## Biaxial strain in the (10-10) plane as a means of setting the minimum optical phonon frequency of BaSi2 (CdI2 type)

The aim here is to find the biaxial strain in the (10-10) plane for which BaSi2 (CdI2 type) has a minimum optical phonon frequency of 147.51 cm⁻¹, within 0.50 cm⁻¹, using PBEsol calculations in the unnamed code. Runs are limited to -1.5, -0.75, 0, +0.75 and +1.5 %, and no intermediate settings are available.

The initial calculation at 0 % yields 144.25 cm⁻¹. As the result is too low and the direction of change is not yet known, a second calculation follows at −0.75 %. It yields 146.05 cm⁻¹. A straight line through the last two runs reaches the target at about −1.36 %. The nearest available setting is −1.5 %, which gives 147.61 cm⁻¹. The deviation from the target is now within the tolerance. In all, three runs were made.